Tuning the density of states near the Fermi level of NiMoSi (half-Heusler) through the thickness of a film with (110) faces

This section searches for the thickness of a film with (110) faces at which NiMoSi (half-Heusler) has a density of states near the Fermi level of 1.088 states/eV per atom, within 0.004 states/eV per atom. The runs use PBE in VASP 6.6.1. The data set covers 4, 5.9, 7.9 and 9.9 Å and no intermediate settings.

First, at 7.9 Å: 1.078 states/eV per atom.
At this point the value is too low. To find out which way to go, a run at 5.9 Å is added, and it gives 0.820 states/eV per atom.
Since the result moved in the wrong direction, 9.9 Å, on the other side, is tried next and gives 1.087 states/eV per atom.
That result is close enough to 1.088 states/eV per atom, and the search stops after three runs.